This search looks for the pressure at which the volume per atom of SrSe (rock salt) comes to 28.760 Å³, within 0.200 Å³. Each run uses PBEsol in VASP. Only the values 0, 2, 4 and 8 GPa can be sampled in the calculations.

The search begins at 8 GPa, which gives 26.148 Å³. The value so far is too low. We know that pressure lowers the volume per atom. The next run therefore used 4 GPa. It gave 27.696 Å³. From a straight line through the last two points, the target lies at about 1.3 GPa. The run at 2 GPa gives 28.670 Å³. This result lies close enough to the target of 28.760 Å³. The search stops after three runs.